# Finding the biaxial strain in its plane that gives MgZnSn6O8 (single layer) the effective electron mass we want

At what biaxial strain in its plane does the effective electron mass of MgZnSn6O8 (single layer) reach 0.477 mₑ, to within 0.004 mₑ? In this example we answer that question with PBEsol calculations in Quantum ESPRESSO. Runs are possible at 0, +1, +2 and +4 %, and at no other settings in between or beyond these.

A first run at 0 % returns 0.539 mₑ. Our first run sat at one end of the range of settings, and the value it gave was too high. The only way forward is towards the other end, so we try +2 % next and obtain 0.479 mₑ. This is within the tolerance, so the search ends here.